Question for this entry: at which thickness of a film with (11-20) faces does the mean nearest-neighbour distance of TaNbN2 (P-6m2) come to 2.0915 Å (within 0.0030 Å)? I answer it with PBEsol runs in the unnamed code. The settings open to me are 5.9, 7.4, 8.9 and 10.3 Å, and nothing else.

First setting tried: 8.9 Å. Result: 2.1016 Å. The value is above the target. To find out which way to move, I ran 5.9 Å, which gives 2.0583 Å. I picked 7.4 Å, between 5.9 Å and 8.9 Å, because the target lies between their results. It gives 2.0903 Å. That matches 2.0915 Å within tolerance. Done.